This search concerns TiTaO4 (P-4m2). We want its volume per atom to come to 9.508 Å³, within 0.030 Å³, by choosing the pressure. Each setting is calculated with PBEsol in the unnamed code. The calculations can be done only at 0, 4, 8, 12 and 16 GPa.

We start at 16 GPa. The result is 9.358 Å³.

Our value is too low. It is known that pressure lowers the volume per atom. This points to 12 GPa as the next setting. With 12 GPa, the value is 9.503 Å³. The value lies within the tolerance. We stop after two runs.